**Computational screening of crystals that contain lanthanum by formation energy**

We seek, among 13 crystals that contain lanthanum, a crystal whose formation energy equals -2.67 eV/atom to within 0.10 eV/atom. Each candidate is computed in turn with PBE in SIESTA 5.4.2. The table below lists the volume per atom of each candidate, known from earlier calculations.

| candidate | volume per atom (Å³) |
|---|---|
| LaAu (Cmcm) | 27.5 |
| KLaIrO4 (I4mm) | 14.2 |
| La2Ga3Ir2Sb3 (Cm) | 23.6 |
| LaAlO3 (P3m1) | 13.6 |
| CaLa2HfZn4 (R-3m) | 23.5 |
| LaRuSi3 (I4mm) | 18.4 |
| LaPb2PS6 (C2/m) | 24.2 |
| LaC2 (I4/mmm) | 17.1 |
| LaScO3 (Pnma) | 13.6 |
| Sr3Ca4La (Im-3m) | 43.5 |
| La2AgPtGe2 (P-6m2) | 23.6 |
| La4Bi3Sb (Pm-3m) | 36.4 |
| La2ScAlO6 (I4/m) | 12.3 |

Within crystals that contain lanthanum, previous results link a larger volume per atom mostly to a higher formation energy. The next candidate is chosen with this in mind.

1. The calculation for La2ScAlO6 comes first and returns -3.43 eV/atom.
2. Next is LaRuSi3, whose volume per atom of 18.4 Å³ is larger. Its result is -0.69 eV/atom.
3. Following a straight line through the last two results points to a volume per atom of roughly 14.0 Å³. The nearest candidate, KLaIrO4 with 14.2 Å³, gives -1.87 eV/atom.
4. Next is LaAlO3, whose volume per atom of 13.6 Å³ is smaller. Its result is -2.74 eV/atom.

With this, the crystal sought is found after four runs.